Finding a crystal with a given Fermi velocity among crystals that contain tantalum

This study searches among 10 crystals that contain tantalum for one with a Fermi velocity of 7.4 ×10⁵ m/s, to within 0.2 ×10⁵ m/s, calculating candidates one by one with PW91 in GPAW 26.7.0.

The volume per atom of each candidate is already known from earlier calculations and is listed in the table below.

| candidate | volume per atom (Å³) |
|---|---|
| ZrTaB2 (P4/mmm) | 13.23 |
| ZrTaC2 (P4/mmm) | 12.00 |
| HfTaC2 (P4/mmm) | 11.85 |
| TaNbC2 (P4/mmm) | 11.22 |
| ZrTaSi2 (R-3m) | 18.31 |
| TaAl3 (I4/mmm) | 15.98 |
| TaGe (P6_3/mmc) | 22.24 |
| TaSi (Cmmm) | 15.90 |
| TiTaC2 (P4/mmm) | 10.75 |
| TaNbW2 (F-43m) | 16.94 |

Earlier results for crystals that contain tantalum show that those with a larger volume per atom mostly have a lower Fermi velocity. This trend guides the choice of the next candidate.

Starting with ZrTaSi2, we obtain 5.0 ×10⁵ m/s.

The result lies below the target, so the next choice is ZrTaB2, with a smaller volume per atom of 13.23 Å³. This gives 7.5 ×10⁵ m/s.

The result falls within the tolerance, so this crystal is the one sought, found after two runs.